In this exercise we ask at which biaxial strain in the (0001) plane the mean nearest-neighbour distance of NbW3Te4S4 (P3m1) reaches 2.542 Å, within 0.001 Å. We answer it with PBE+D3(BJ) calculations in VASP. Only the settings -1.2, 0, +1.2 and +2.4 % are open to us, so we work with these.

As a starting point we take +2.4 %, which gives 2.551 Å.

The value so far is too high. Since stretching a crystal usually moves its atoms apart, the next setting should be +1.2 %. It gives 2.542 Å. That is within the tolerance of the target, so no further runs are needed.